# Selecting from crystals of space group P6_3/mmc by maximum zone-centre phonon frequency without LO shift

The task is to find, among 11 crystals of space group P6_3/mmc, a crystal with a maximum zone-centre phonon frequency without LO shift of 677.18 cm⁻¹, within 20.00 cm⁻¹. The maximum zone-centre phonon frequency without LO shift is computed for one candidate after another, using PBE in Quantum ESPRESSO.

The table lists the volume per atom of each candidate. These values come from earlier calculations.

| candidate | volume per atom (Å³) |
|---|---|
| Au | 17.9 |
| AlCuO2 | 10.3 |
| InCuO2 | 14.1 |
| NaS | 22.8 |
| Li3Bi | 21.1 |
| NaNbS2 | 18.1 |
| Al | 16.5 |
| GaCuO2 | 11.4 |
| Hf2S | 19.5 |
| LiAlO2 | 10.0 |
| SrMnO3 | 12.8 |

For crystals of space group P6_3/mmc, earlier results link the volume per atom to the maximum zone-centre phonon frequency without LO shift. A larger volume per atom mostly comes with a lower maximum zone-centre phonon frequency without LO shift. The search follows this trend.

1. A first calculation for Al yields a maximum zone-centre phonon frequency without LO shift of 314.35 cm⁻¹.
2. The last result lies below the target. We pick LiAlO2, since its volume per atom of 10.0 Å³ is smaller. Its result is 956.16 cm⁻¹.
3. We draw a straight line through the last two results. It reaches the target near a volume per atom of 12.8 Å³. The closest candidate left is SrMnO3 (12.8 Å³), which gives 666.78 cm⁻¹.

This lies within the tolerance. The search therefore stops at this crystal.